Among 11 crystals that contain tantalum, one with a longitudinal speed of sound of 5.83 km/s, within 0.10 km/s, is sought. The longitudinal speed of sound is calculated for one candidate after another with PET-OMat-S in UPET. The candidates are listed below together with their volume per atom, taken from earlier calculations.

| candidate | structure | volume per atom (Å³) |
|---|---|---|
| TaNb4N5 | Amm2 | 11.08 |
| TaNbBi2 | Cm | 23.35 |
| MgTa2O6 | Cmmm | 11.81 |
| K3TaBi2O9 | P4/mmm | 14.75 |
| Ta2O5 | C2/m | 18.64 |
| TaNbMoC3 | Imm2 | 11.05 |
| TaSiC2 | P6_3mc | 12.40 |
| TaNbN2 | Imm2 | 11.04 |
| TaInCoRu | P4mm | 15.75 |
| ZrTaGe2 | R-3m | 19.31 |
| TaNbCo12Mo2 | P-6m2 | 11.74 |

It is known from earlier results for crystals that contain tantalum that the longitudinal speed of sound is mostly lower when the volume per atom is larger. The search is directed accordingly. As the first candidate, MgTa2O6 is calculated, and its longitudinal speed of sound comes out as 6.25 km/s. This is too high, so a crystal with a larger volume per atom is taken next: TaSiC2, with 12.40 Å³. It gives 6.20 km/s. The result exceeds the target, and a candidate with a larger volume per atom is therefore chosen, namely TaInCoRu (15.75 Å³). It yields 4.65 km/s. As the value is too low, K3TaBi2O9 is calculated next, its volume per atom being smaller at 14.75 Å³. The result is 5.68 km/s. From the results so far and the rule that guided the search, the wanted crystal is expected to have a volume per atom between 12.40 Å³ and 14.75 Å³. No untried candidate falls in this range, so the search is ended here. The closest result was obtained for K3TaBi2O9, with 5.68 km/s.